Searching over the share of Au replaced by Ag for a wanted transverse speed of sound of CuAu5Sn6 (R-3)

This search concerns CuAu5Sn6 (R-3). We want its transverse speed of sound to come to 1.383 km/s, within 0.006 km/s, by choosing the share of Au replaced by Ag. Each setting is calculated with PET-OMAD-S in UPET 0.3.1. The runs are limited to 0, 20, 60 and 80 %.

We begin with 0 %. This gives 1.498 km/s. The first run sits at one end of the available settings. Its value is too high. Settings on one side remain to be tried. Next comes 20 %, with a result of 1.474 km/s.

A straight line through the last two runs reaches the target at about 96 %. The nearest available setting is 80 %. It gives 1.386 km/s. This value is close enough to the target. No further runs are needed.